The task is to find the strain along [0001] under uniaxial stress at which AlN (P6_3/mmc) has a band gap of 3.185 eV, within 0.020 eV, using PBE in Quantum ESPRESSO. Calculations are available only at the following settings: -2.4, -1.2, 0, +1.2 and +2.4 %.

The run at -2.4 % comes first and gives 3.409 eV. A value that is too high at an extreme setting leaves one direction open. The search moves to -1.2 %, which gives 3.323 eV. A straight line through the two latest runs gives about +0.7 %. Rounded to the nearest setting, +1.2 %, the run yields 3.148 eV. Between -1.2 % and +1.2 % the target is crossed, so 0 % is tried next, with a result of 3.235 eV. Between the adjacent settings 0 % and +1.2 % the result passes through 3.185 eV, but neither setting gives a value within the tolerance. The best available choice is +1.2 %, at 3.148 eV. The target would be reached at about +0.7 % on a straight line between the two results.